**Density across crystals of space group Cmm2: a targeted search**

Aim: to find which of 16 crystals of space group Cmm2 has a density of 2.273 g/cm³, within 0.400 g/cm³. The density is calculated with PBEsol in VASP, one candidate at a time. Already available for all candidates is the mean atomic mass, tabulated below.

```
candidate    mean atomic mass (u)
MnFe7B4                        41
Mg3HgSe2S2                     62
Ga2In2SbP3                     73
Hf2VRuO8                       53
Mg3Be3Cd2S8                    36
Ti2GeSnO8                      35
Ba2TeS5                        70
LaGa4In2                       92
Si5GeSn2                       56
CdCuB4H16                      11
NbIr2RuO8                      59
Sr2Ca2As2O                     60
NaYAg5Ir5                     134
WMo                           140
Zr2SnPbO8                      53
TaNbMo2                       116
```

Earlier work on crystals of space group Cmm2 shows that a higher mean atomic mass is mostly found together with a higher density, and this is used to direct the search. Candidate 1: WMo. Result: 14.950 g/cm³. Above target. Next: Ti2GeSnO8, lower mean atomic mass (35 u). Result: 5.421 g/cm³. The result exceeds the target. The next candidate therefore has a lower mean atomic mass: CdCuB4H16 (11 u), which gives 2.217 g/cm³. That identifies the crystal in question, and the search stops here.